### Finding a crystal with a chosen shear modulus among crystals of space group Imm2 that contain arsenic

This section records a search among 14 crystals of space group Imm2 that contain arsenic for one with a shear modulus of 12.82 GPa, with a tolerance of 0.80 GPa. Candidates are calculated one after another with SevenNet-0 using SevenNet. The table below gives the mean nearest-neighbour distance of each candidate, taken from earlier calculations.

<table>
<tr><th>candidate</th><th>mean nearest-neighbour distance (Å)</th></tr>
<tr><td>Al3AsP2</td><td>2.3948</td></tr>
<tr><td>GaIn4Sb4As</td><td>2.7450</td></tr>
<tr><td>In3SbAsP</td><td>2.6738</td></tr>
<tr><td>Al4BSb2As3</td><td>2.3723</td></tr>
<tr><td>Al3SbAsP</td><td>2.4661</td></tr>
<tr><td>Ga3SbAsP</td><td>2.4742</td></tr>
<tr><td>AlGa3InAs5</td><td>2.5117</td></tr>
<tr><td>AlIn2SbAs2</td><td>2.6305</td></tr>
<tr><td>GaIn2As2N</td><td>2.2799</td></tr>
<tr><td>GaIn4As4P</td><td>2.5993</td></tr>
<tr><td>Sr2Ca2As2O</td><td>2.6664</td></tr>
<tr><td>Al4BAs5</td><td>2.3310</td></tr>
<tr><td>Nb2AsP</td><td>2.5690</td></tr>
<tr><td>Ga5As4P</td><td>2.4468</td></tr>
</table>

Previous work on crystals of space group Imm2 that contain arsenic shows that a larger mean nearest-neighbour distance usually goes with a lower shear modulus. Within crystals of space group Imm2 that contain arsenic, this serves as a guide when choosing which candidate to calculate. The first calculation, for Al4BAs5, yields 33.34 GPa. The value is too high. A crystal with a larger mean nearest-neighbour distance is taken next, GaIn4As4P (2.5993 Å), and gives 20.30 GPa. This is too high, so the next candidate has a larger mean nearest-neighbour distance: In3SbAsP, with 2.6738 Å. It gives 14.84 GPa. The result is above the target, which points to a crystal with a larger mean nearest-neighbour distance. GaIn4Sb4As, whose mean nearest-neighbour distance is 2.7450 Å, gives 13.13 GPa. The crystal sought has therefore been found, after four runs.